We have 12 selenium-doped crystals. We want one with a change in volume per atom of 5.0 %, give or take 0.2 %. Each candidate is calculated separately with PET-MAD-S 1.6 in UPET 0.3.1.

We start from what earlier calculations give us. That is the distance to the site's neighbours of every candidate, listed below.

| candidate | crystal structure | defect | mean distance to neighbours (Å) |
|---|---|---|---|
| MoP | WC type | Se-doped, cell of 36 atoms | 2.5168 |
| HfTi2CN2 | I4/mmm | Se-doped, cell of 30 atoms | 2.4690 |
| AlGaSbP | R3m | Se-doped, cell of 28 atoms | 2.6616 |
| Hf5Te4 | I4/m | Se-doped, cell of 27 atoms | 2.7954 |
| BaZn2P2 | I4/mmm | Se-doped, cell of 25 atoms | 2.6526 |
| VRuN | I-4m2 | Se-doped, cell of 30 atoms | 2.3986 |
| Al3In2As5 | Imm2 | Se-doped, cell of 30 atoms | 2.6584 |
| Ga2SbAs | R3m | Se-doped, cell of 32 atoms | 2.6110 |
| Al2GaSb3 | Imm2 | Se-doped, cell of 30 atoms | 2.6299 |
| Ir2P | antifluorite | Se-doped, cell of 24 atoms | 2.4596 |
| Ti2N | I4_1/amd | Se-doped, cell of 30 atoms | 2.3464 |
| Ga6AsP5 | P3m1 | Se-doped, cell of 36 atoms | 2.5462 |

Earlier results give us a hint for selenium-doped crystals. Those with a larger distance to the site's neighbours mostly have a smaller change in volume per atom. We let this guide the choice.

1. The search begins with Se-doped Ir2P. Its change in volume per atom is 1.6 %.
2. We fell short. So we pick Se-doped Ti2N, which has a smaller distance to the site's neighbours of 2.3464 Å. The result is 4.9 %.

That is close enough to the target. This crystal is the one, and it took two runs to find.